### Matching a wanted surface energy within films that contain gallium: a computational search

This search covers 12 films that contain gallium and targets a surface energy of 1.298 J/m² within 0.070 J/m². The surface energy is calculated for each candidate in turn, with PBE in VASP 6.6.1.

From earlier calculations, the candidates have the following values of mean nearest-neighbour distance.

```json
[
  {"candidate": "Al2GaSb3(010)", "crystal structure": "Imm2", "film": "13.2 Å", "mean nearest-neighbour distance (Å)": 2.69},
  {"candidate": "GaAl3N4(11-20)", "crystal structure": "P3m1", "film": "7.9 Å", "mean nearest-neighbour distance (Å)": 1.86},
  {"candidate": "AlGaO3(001)", "crystal structure": "C2/m", "film": "11.2 Å", "mean nearest-neighbour distance (Å)": 1.84},
  {"candidate": "GaIn3Sb4(010)", "crystal structure": "Cm", "film": "4.6 Å", "mean nearest-neighbour distance (Å)": 2.75},
  {"candidate": "AlGa2Sb2As(100)", "crystal structure": "Imm2", "film": "4.3 Å", "mean nearest-neighbour distance (Å)": 2.55},
  {"candidate": "GaAlN2(100)", "crystal structure": "Pmn2_1", "film": "9.5 Å", "mean nearest-neighbour distance (Å)": 1.87},
  {"candidate": "Ga2InSb2P(11-20)", "crystal structure": "P3m1", "film": "8.7 Å", "mean nearest-neighbour distance (Å)": 2.56},
  {"candidate": "Ga2O3(0001)", "crystal structure": "R-3c", "film": "9.1 Å", "mean nearest-neighbour distance (Å)": 1.90},
  {"candidate": "GaInAs2(11-20)", "crystal structure": "R3m", "film": "6.3 Å", "mean nearest-neighbour distance (Å)": 2.53},
  {"candidate": "GaInAsP(11-20)", "crystal structure": "P3m1", "film": "6.2 Å", "mean nearest-neighbour distance (Å)": 2.44},
  {"candidate": "AlGa4As5(11-20)", "crystal structure": "R3m", "film": "6.1 Å", "mean nearest-neighbour distance (Å)": 2.48},
  {"candidate": "GaIn2N3(100)", "crystal structure": "I-4m2", "film": "6.9 Å", "mean nearest-neighbour distance (Å)": 2.04}
]
```

Among films that contain gallium, a larger mean nearest-neighbour distance has mostly gone with a lower surface energy in earlier results. We use this to pick candidates.

The first candidate is AlGa2Sb2As(100), with a surface energy of 0.417 J/m². The value is too low, and GaIn2N3(100), having a smaller mean nearest-neighbour distance of 2.04 Å, is therefore examined. It gives 1.322 J/m². This crystal fits the search, and no further candidates need to be checked.